Which of 14 crystals that contain sulfur has a band gap of 4.44 eV, within 0.10 eV? We calculate the band gap for one candidate at a time with PBEsol0 in VASP. The geometries used here come from earlier relaxations with PBE+D3(BJ).

Each candidate's mean atomic mass is already available. The table lists it.

| candidate | structure | mean atomic mass (u) |
|---|---|---|
| Sn4Se3S5 | P3m1 | 72.7 |
| SiS2 | Ibam | 30.7 |
| HfSeS | P-3m1 | 96.5 |
| Al4SeS3 | P3m1 | 35.4 |
| SiS2 | I-42d | 30.7 |
| TiSnS4 | P-3m1 | 49.1 |
| SiS2 | Pa-3 | 30.7 |
| Ga4TeSe2S | P3m1 | 74.6 |
| Al4SeS3 | P-3m1 | 35.4 |
| WSeS | P-3m1 | 98.3 |
| Al4Te2SeS | P3m1 | 59.3 |
| Al2SeS | P-6m2 | 41.2 |
| In4TeSe2S | P3m1 | 97.1 |
| WS2 | P6_3/mmc | 82.7 |

The search is guided by earlier results for crystals that contain sulfur: where the mean atomic mass is higher, the band gap is mostly smaller. Starting with Al4SeS3 (P3m1), we get 2.59 eV. The value is too low. SiS2 (Ibam), with a lower mean atomic mass of 30.7 u, comes next and gives 4.40 eV. This crystal is the one that was looked for, and the search ends.